# Crystals that contain strontium and their volumes per atom: finding the one we needed

Among 14 crystals that contain strontium, we looked for a crystal whose volume per atom came to 20.1 Å³, to within 0.8 Å³, running AM05 in SIESTA for one candidate at a time. The table below gave the mean atomic mass of each candidate, known before the search started.

```
candidate          structure  mean atomic mass (u)
SrFeNO2               P4/mmm                  37.9
SrPd2P2               I4/mmm                  72.5
SrAu4TeC                 R3m                 145.0
SrTaO3      cubic perovskite                  63.3
BaSrTi2O6              Fm-3m                  41.7
Sr2AgO4               I4/mmm                  49.6
SrSnO3      cubic perovskite                  50.9
SrTlI3                  Cmcm                 134.5
SrGa2Te4                Cccm                 105.4
Sr2ZrHfO6               Amm2                  54.1
SrHfO3                   R3m                  62.8
BaSrZrTiO6                Pm                  46.0
Sr2TaRuO6             P4/mmm                  55.3
SrPd2Ge2              I4/mmm                  89.1
```

For crystals that contain strontium, earlier results suggested that when the mean atomic mass was higher, the volume per atom was mostly larger too. That steered the choice.

1. Our first calculation was for SrTlI3 and gave a volume per atom of 41.8 Å³.
2. It was too high, so we went for a crystal with a lower mean atomic mass. That was SrSnO3, at 50.9 u, and it came out at 13.7 Å³.
3. We drew a straight line through the last two points, which hit the target at a mean atomic mass of about 69.9 u. The closest remaining candidate was SrPd2P2 (72.5 u), and it came out at 17.2 Å³.
4. The linear estimate from the last two results gave a mean atomic mass of about 90.4 u for the target. Nearest among the rest was SrPd2Ge2, at 89.1 u, with a result of 19.6 Å³.

So this was the crystal we had been looking for.